Rigid-ion Morse calculations with LAMMPS locate the biaxial strain in the (001) plane giving Mg2SiO4 (spinel) a strain normal to the plane of −1.30 % (tolerance 0.10 %). Calculations are available only at -1.6, -0.8, +0.8 and +1.6 %.

Starting at +0.8 % gives −0.65 %.

The value is too high. Since a crystal that is stretched in a plane usually gets thinner across it, the next setting is +1.6 %, which gives −1.28 %.

With −1.28 %, the run at +1.6 % meets the target. The search took two runs.